The question here is at which biaxial strain in the (001) plane the mean nearest-neighbour distance of Ta2Nb2Bi3As (C2) reaches 2.7204 Å, to within 0.0009 Å. We answer it with LDA calculations in VASP 6.6.1. The calculations can only be run at the following settings: -2, -1, 0, +1 and +2 %.

Our first calculation is at 0 %. The result is 2.7098 Å. The result so far is too low. Since stretching a crystal usually moves its atoms apart, the next setting should lie on the side that corrects this, so we ran +2 %, which gave 2.7207 Å. This meets the target within the tolerance, and the search stops here. All together, two runs were made. To reach 2.7204 Å exactly, one would need about +1.94 %, as interpolation between the runs shows.